The question is which of 10 films with (110) faces has an electron affinity of 2.96 eV, within 0.06 eV. Candidates were calculated one after another with WC using SIESTA. Before the present calculations, all structures had been relaxed using PBEsol.

The band gap of each candidate, as known from earlier calculations, is listed in the following table.

| candidate | crystal structure | film | band gap (eV) |
|---|---|---|---|
| In2PN(110) | Pmc2_1 | 16.6 Å | 0.416 |
| In2AsP(110) | – | 9 Å, P at the surface | 1.000 |
| LaTaN2O(110) | Fmmm | 11.2 Å | 1.149 |
| ZrPtGe(110) | half-Heusler | 10.8 Å | 0.161 |
| SiC(110) | zinc blende | 6.2 Å, H-capped | 2.409 |
| TiPdSi(110) | half-Heusler | 4.1 Å | 0.161 |
| MgSiAs2(110) | I-42d | 12.6 Å | 0.972 |
| HgSe(110) | zinc blende | 6.6 Å | 0.972 |
| In2AsN(110) | – | 9 Å, N at the surface | 0.208 |
| Sc2Si2O7(110) | C2/m | 10.1 Å | 4.165 |

For films with (110) faces, earlier results indicate that the electron affinity is mostly smaller where the band gap is larger. This was taken into account when the candidates were chosen.

First, HgSe(110) was calculated, yielding an electron affinity of 4.35 eV. The target having been exceeded, Sc2Si2O7(110) was chosen for its larger band gap of 4.165 eV. Its calculation gave 2.97 eV. With this, the sought crystal was found after two runs in total.